I want the pressure at which the volume per atom of Pt (fcc) reaches 15.06 Å³, within 0.03 Å³. I calculate it with r2SCAN in the unnamed code. The available settings are 0, 1.5, 3 and 6 GPa, and nothing in between.

First run, at 6 GPa: 14.97 Å³. Current result: too low. Because pressure lowers the volume per atom, the next setting is 1.5 GPa. It gives 15.21 Å³. A linear estimate gives about 4.3 GPa. I take 3 GPa, the nearest setting, and get 15.13 Å³. I found no setting within the tolerance. Between the neighbours 3 GPa and 6 GPa the result passes 15.06 Å³, at about 4.3 GPa if I draw a straight line. The nearer of the two is 3 GPa, with 15.13 Å³.